Sought is the biaxial strain in the (001) plane at which Pd (fcc) has a mean nearest-neighbour distance of 2.742 Å, within 0.004 Å. Calculations with r2SCAN in VASP are used. The settings available for runs are limited to -3, -2, -1 and 0 %.

At 0 %, a value of 2.767 Å is obtained.
It is known that stretching a crystal usually moves its atoms apart. With the current value too high, −1 % was therefore chosen next, and 2.740 Å was obtained.
The target of 2.742 Å is thus met within the tolerance, and the search is concluded after two runs.
Interpolating between the runs, a value of exactly 2.742 Å is expected at about −0.93 %.